**Search among crystals of three elements for a target mean nearest-neighbour distance**

Which of 11 crystals of three elements has a mean nearest-neighbour distance of 1.309 Å, within 0.030 Å? Candidates are run in turn with PBE+D3 in SIESTA. The known mean atomic mass of each candidate is listed below.

```
candidate,structure,mean atomic mass (u)
Mg5ZnSe6,P4/mmm,55
LiH2N,P4_2/ncm,6
Hg2TeSe,R3m,152
Al5SbAs4,Cm,56
Si2As2O,Cmc2_1,44
In2AsP,P-4m2,84
SnNCl,P3m1,56
LiInO2,I4_1/amd,38
In3BP4,P-43m,60
Cd5Hg3Te8,Cm,137
Hg4Te3Se,P-43m,158
```

In earlier results for crystals of three elements, mean atomic masses and mean nearest-neighbour distances mostly moved in the same direction: a higher mean atomic mass, a larger mean nearest-neighbour distance. This trend guides the selection here.

Hg4Te3Se is calculated first and gives 2.755 Å.

Above target. The next candidate, LiH2N, has a lower mean atomic mass of 6 u and returns 1.312 Å.

This is the crystal that was looked for, and the search ends.